Finding a crystal with the wanted shear modulus among crystals of space group Fmm2

To find which of 13 crystals of space group Fmm2 had a shear modulus of 28.7 GPa (tolerance 4.0 GPa), I calculated the shear modulus candidate by candidate using UPET 0.3.1 with PET-OMat-S. The table below lists the volume per atom of each candidate, taken from earlier calculations.

```
candidate      volume per atom (Å³)
Cu3W4                          14.5
Sr3Ca5In2Bi2                   36.9
Al3BAs2P2                      19.5
Cs2Cu2IBr5                     34.6
Al4Sb2AsP                      25.9
MnFe4Ni8PdPt2                  12.2
Ga3InAs2N2                     18.3
Al3GaPd2                       16.6
TiTa3Si2                       16.0
Nb3W2Mo2                       16.9
FeCo2NiB2                       8.8
Al2In2Sb3As                    31.4
Li2VSe2                        20.6
```

For crystals of space group Fmm2, a larger volume per atom had mostly gone with a lower shear modulus in earlier results. I chose candidates with that in mind.

My first pick was TiTa3Si2, with a result of 104.7 GPa.

The result was above the target, so the next candidate needed a larger volume per atom. I chose Cs2Cu2IBr5 (34.6 Å³), which gave 5.3 GPa.

The last two points, on a straight line, pointed to a volume per atom of about 30.2 Å³. Among the remaining crystals, Al2In2Sb3As with 31.4 Å³ was closest. It gave 24.6 GPa.

The result was below the target, so the next candidate needed a smaller volume per atom. I chose Al4Sb2AsP (25.9 Å³), which gave 34.6 GPa.

After four runs, I stopped the search with nothing found. The target was 28.7 GPa. The results and the search rule put the wanted volume per atom between 25.9 Å³ and 31.4 Å³, and no candidate left untried had a volume per atom there. The nearest we got was Al2In2Sb3As, with 24.6 GPa.